Tuning the minimum direct gap of ScAlB2N4 (Pm) by varying the strain along [001] under uniaxial stress

For ScAlB2N4 (Pm), find the strain along [001] under uniaxial stress that gives a minimum direct gap of 3.395 eV, within 0.010 eV. Method mBJ, program VASP. Structures were relaxed beforehand with PBEsol. Choice of setting is restricted to -3, -2, -1 and 0 %.

The first setting, 0 %, gives 3.487 eV. Since the first run already sat at an end of the range and came out too high, the search can only move the other way. -2 % gives 3.368 eV. The target lies between the results at -2 % and 0 %, so next is -1 %: 3.433 eV. -2 % and -1 % are neighbouring settings, and the target of 3.395 eV falls between their results, yet neither result is within tolerance. The search ends without a match. The closest result is 3.368 eV, for -2 %. Linear interpolation puts the target at about -1.6 %.